### Searching crystals of three elements for a desired shear modulus

Our target is a shear modulus of 47.56 GPa, within 0.80 GPa, among 9 crystals of three elements. Candidates are calculated one at a time with PBEsol+D3(BJ) in VASP 6.6.1.

The following table collects the formation energy for each candidate, as obtained in earlier calculations.

| candidate | structure | formation energy (eV/atom) |
|---|---|---|
| Al4As3P | Amm2 | -0.3941 |
| Ga4SbAs3 | P-43m | -0.1937 |
| In4SbAs3 | P-43m | -0.0749 |
| CuInS2 | P-4m2 | -0.5541 |
| Al4SbAs3 | P-43m | -0.2511 |
| InCuSe2 | P-4m2 | -0.3337 |
| ZnBeS2 | P-4m2 | -0.9903 |
| Al4AsP3 | P-43m | -0.4696 |
| Al4As3P | P-43m | -0.3962 |

In earlier results for crystals of three elements, candidates with a higher formation energy mostly had a lower shear modulus, so we let the formation energy steer the search.

We begin with Al4AsP3, whose shear modulus comes out at 44.11 GPa. This is too low, so we turn to a crystal with a lower formation energy: CuInS2, whose formation energy is -0.5541 eV/atom. It gives 25.29 GPa. CuInS2 does not follow the rule of thumb: its result lies further from the target, so the formation energy is not the whole story. The search continues. Since the value is too low, the next candidate should have a lower formation energy. We chose ZnBeS2, with -0.9903 eV/atom, and found 47.04 GPa. The result falls within the tolerance, so this is the crystal the search was after.